# Finding the biaxial strain in the (001) plane that gives NiW (P4/mmm) the wanted density of states near the Fermi level

The aim here is to find the biaxial strain in the (001) plane at which NiW (P4/mmm) has a density of states near the Fermi level of 0.879 states/eV per atom, to within 0.007 states/eV per atom, using LDA in SIESTA. We can run calculations at -1.6, -0.8, 0, +0.8 and +1.6 %, and at no other settings.

The search begins at -1.6 %, with a result of 0.927 states/eV per atom. With the first run already at an end of the range and its value too high, there was just one direction left to go. Moving that way to 0 % gave 0.864 states/eV per atom.

Since the results at -1.6 % and 0 % bracket the target, the next run is at -0.8 %, in between. It yields 0.898 states/eV per atom. This search finds no suitable setting. The closest result is 0.864 states/eV per atom, from 0 %, and it belongs to the neighbouring pair -0.8 % and 0 %, whose results lie on either side of the target of 0.879 states/eV per atom without either being within the tolerance. A straight line between them reaches the target at roughly -0.35 %.